Which of 14 crystals that contain zinc has a minimum direct gap of 2.066 eV, within 0.100 eV? The minimum direct gap is calculated with HSE06 in the unnamed plane-wave code, one candidate at a time.

Values of the mean nearest-neighbour distance are available for all candidates from earlier calculations. They are set out in the following table.

<table>
<tr><th>candidate</th><th>mean nearest-neighbour distance (Å)</th></tr>
<tr><td>Cu2ZnSnS4 (I-42m)</td><td>2.3424</td></tr>
<tr><td>ZnGeP2 (I-42d)</td><td>2.3441</td></tr>
<tr><td>Zn2SiSnP4 (I-4)</td><td>2.3250</td></tr>
<tr><td>MgZn2N2 (P-3m1)</td><td>2.0842</td></tr>
<tr><td>SrZn2O3 (Cmmm)</td><td>2.0391</td></tr>
<tr><td>ZnAlNO (Pca2_1)</td><td>1.8688</td></tr>
<tr><td>ZnAu2SiSe2S2 (C2)</td><td>2.2900</td></tr>
<tr><td>TaZn2N3 (Cmc2_1)</td><td>1.9578</td></tr>
<tr><td>Zn2SeS (P-4m2)</td><td>2.3892</td></tr>
<tr><td>Zn2GaNO2 (Cmc2_1)</td><td>1.9215</td></tr>
<tr><td>Zn4BeTe2Se3 (Imm2)</td><td>2.4752</td></tr>
<tr><td>SrZnO2 (Pnma)</td><td>2.1145</td></tr>
<tr><td>Zn2Cd3Te3S2 (R3m)</td><td>2.5808</td></tr>
<tr><td>Zn2Cd2SeS3 (R3m)</td><td>2.4456</td></tr>
</table>

For crystals that contain zinc, a smaller minimum direct gap has mostly been found together with a larger mean nearest-neighbour distance in earlier results, and candidates are chosen on this basis.

1. A first calculation is made for Zn2SiSnP4, giving 2.203 eV.
2. Since the result is too high, a larger mean nearest-neighbour distance is required. The candidate ZnGeP2 (2.3441 Å) gives 2.065 eV.

This crystal is accordingly taken as the one that was looked for, and no further crystals are examined.